Search among 12 crystals that contain sodium for a band gap of 4.0 eV, within 0.2 eV. Each band gap is calculated separately, with GLLB-SC in GPAW. The geometries come from an earlier relaxation with PBEsol. For each candidate the mean atomic mass is available in advance:

```
candidate,structure,mean atomic mass (u)
Na2Te,antifluorite,57.9
NaNbO3,Pnma,32.8
Na2In2GeS6,Cc,49.1
NaCuO2,C2/m,29.6
NaN3,C2/m,16.3
NaSbO3,R-3,38.5
Na3SbSe4,I-43m,63.3
NaNO2,Imm2,17.2
K3NaS2O8,P-3m1,23.7
KNaTiO3,C2/c,26.3
KNa2Sb,Heusler,51.7
NaSrAs,P-62m,61.8
```

The choice rests on earlier results for crystals that contain sodium. In these, the band gap mostly falls as the mean atomic mass rises. Na3SbSe4 is calculated first. It gives 2.1 eV. The last result is too low. So a crystal with a lower mean atomic mass is next: Na2In2GeS6, with 49.1 u. It gives 4.0 eV. The result is within the tolerance. The search ends with this crystal.